The goal is a volume per atom of 23.108 Å³ for Ge6TeSe5 (C2/m), with a tolerance of 0.040 Å³, and the setting we vary is the pressure. Each run is a WC calculation in SIESTA 5.4.2. We can only run the calculation at a fixed set of settings, namely 0, 0.5, 1 and 2 GPa.

Starting at 0 GPa, the result is 23.320 Å³. The value so far is too high. We know that pressure lowers the volume per atom, so the next setting should lie on the side that corrects this. That points to 0.5 GPa, which gives 23.089 Å³. That is within the tolerance, so the search ends here, after two runs. If we interpolate between the runs, exactly 23.108 Å³ would come at about 0.459 GPa.